We ask at which biaxial strain in the (111) plane the in-plane stress of Si5Ge3 (P-43m) reaches 3.953 GPa, within 0.400 GPa. We answer this with MACE-MPA-0 calculations in MACE 0.3.16. Calculations are available only at -2.4, -1.2, +1.2 and +2.4 %.

Our first run uses -1.2 % and returns -2.185 GPa. The current result is too low. It is known that more stretching needs more tensile stress. This points to +1.2 %, which yields 1.947 GPa. We draw a straight line through the last two results. It reaches the target at about +2.4 %. At +2.4 %, the nearest option, we obtain 3.682 GPa. This is within the tolerance, so no further run is needed.